The goal is a band gap of 6.977 eV, within 0.200 eV, among 12 crystals that contain germanium. We calculate candidates one by one with B3LYP in VASP. All structures come from a prior relaxation with r2SCAN. Below, each candidate comes with its known mean atomic mass.

| candidate | structure | mean atomic mass (u) |
|---|---|---|
| SiGeO4 | P2_1 | 27.45 |
| Sc2HfGeO7 | Cm | 41.18 |
| Si5Ge | P3m1 | 35.51 |
| Zn2SiGeP4 | Pc | 44.42 |
| Si2GeO6 | C2 | 24.98 |
| GeSiC2 | P-4m2 | 31.18 |
| Si3GeC4 | P-43m | 25.62 |
| Si2GeO6 | C2/c | 24.98 |
| InGe3H3O6 | R3m | 33.21 |
| SiGeO4 | Cc | 27.45 |
| Ge8Se5S3 | C2/m | 67.00 |
| Zr3Ge3N8 | C2 | 43.12 |

Earlier results for crystals that contain germanium show that those with a higher mean atomic mass mostly have a smaller band gap. We use this to guide the choice. For Zr3Ge3N8, the first candidate, we get 3.143 eV. The value falls short, and Si2GeO6 (C2) (mean atomic mass 24.98 u, which is lower) comes next, giving 7.064 eV. This is the crystal we look for, and no further candidates are needed.